This section looks for one among 9 crystals that contain gallium with a shear modulus of 38.09 GPa, within 2.00 GPa. Candidates are calculated one at a time with MACE-MPA-0 in MACE. The following table collects known values. It lists the formation energy of each candidate, as found in earlier calculations.

```
candidate    structure  formation energy (eV/atom)
AlGa2In2P5         R3m                     −0.3563
AlGaCd3SnO8         Cm                     −1.7746
Ga5SbAs4           R3m                     −0.2917
MgAl3GaCuO8        R3m                     −2.5638
Sc3Ga4InO12       C2/m                     −2.5953
Ga4Sb2AsP           Cm                     −0.2459
GaIn3As2N2        Cmm2                      0.0055
AlGa4N5            R3m                     −0.7081
GaBiSb2Se6          P1                     −0.3124
```

Earlier work on crystals that contain gallium gives a rule. A higher formation energy mostly means a lower shear modulus. The search follows this rule.

The search begins with Sc3Ga4InO12, which gives 76.31 GPa. The value is too high. So the search moves to a higher formation energy. The next candidate is AlGaCd3SnO8 (−1.7746 eV/atom), which gives 37.85 GPa. This crystal fits. Two runs were made in all.